### Screening of crystals of space group P-3m1 that contain sulfur by net spin moment per atom

We search 10 crystals of space group P-3m1 that contain sulfur for a net spin moment per atom of 0.688 μB, within 0.020 μB, calculating one candidate at a time with rVV10 in the unnamed plane-wave code. The volume per atom of each candidate, known from earlier calculations, is listed below.

```
candidate    volume per atom (Å³)
ReSn2S6                    21.827
Ga2CoS4                    19.681
V3Se2S4                    18.780
CrGa2S4                    20.813
ZrMo2Sn2S10                21.385
Hf3VS8                     21.581
MnGa2S4                    21.258
ReSnSe2S2                  22.477
Ga2Fe2S5                   19.294
CrS2                       17.689
```

Among crystals of space group P-3m1 that contain sulfur, a larger volume per atom has mostly gone with a smaller net spin moment per atom in earlier results, and the search uses this as a guide.

Starting with Ga2CoS4, the result is 0.143 μB.

The result falls short of the target. The next candidate therefore has a smaller volume per atom: CrS2 (17.689 Å³), which gives 0.688 μB.

With a result inside the tolerance, this is the crystal sought, found after two runs.